At which biaxial strain in the (001) plane would the density of NbO2 (I4_1/amd) come to 5.924 g/cm³, within 0.010 g/cm³? We answered this with r2SCAN runs in VASP. The available runs covered -1.5, -1, -0.5 and 0 % and no other settings.

At 0 %, the first result was 5.852 g/cm³.

So far the value had been too low. As stretching a crystal usually lowers its density, the search continued at −0.5 %, where the result was 5.901 g/cm³.

The direction was right but the step too small, so we tried −1 %. This gave 5.951 g/cm³.

Between the neighbouring settings −1 % and −0.5 % the result passed the target of 5.924 g/cm³, but both values were outside the tolerance. We therefore recorded −0.5 %, whose value of 5.901 g/cm³ was closest, and noted that a straight line between the two results reached the target at about −0.73 %.